Which of 12 crystals that contain calcium has a Debye temperature of 437 K, within 10 K? Candidates are calculated one at a time, using PBE in the unnamed code.

Each candidate has a volume per atom from earlier calculations. These are listed below.

```
candidate           volume per atom (Å³)
Ca2Mg4AsN3 (Cm)                    15.88
CaNi5 (P6/mmm)                     13.84
CaBe2AsP (C2/m)                    16.87
Ca2Be4AsP3 (Cm)                    16.45
Ca2NbBiO6 (Amm2)                   21.77
SrCaZr2O6 (Pmm2)                   14.59
BaSrCa2N2Cl2 (R3m)                 22.33
CaTiSeO2 (P3m1)                    15.14
SrCaTi2O6 (Pmm2)                   12.27
SrCaZr2O6 (Cmmm)                   13.84
BaCa3Cl4F4 (I4mm)                  19.56
SrCa2 (C2/c)                       46.15
```

The choice is guided by earlier results for crystals that contain calcium. There, a larger volume per atom usually means a lower Debye temperature.

The search starts with BaCa3Cl4F4. The result is 258 K.

Too low. SrCaTi2O6, with a smaller volume per atom of 12.27 Å³, comes next. It yields 529 K.

Fitting a straight line to the last two points gives a volume per atom of about 14.74 Å³. SrCaZr2O6 (Pmm2), at 14.59 Å³, is the nearest match left. It yields 436 K.

This is the crystal sought. The search ends.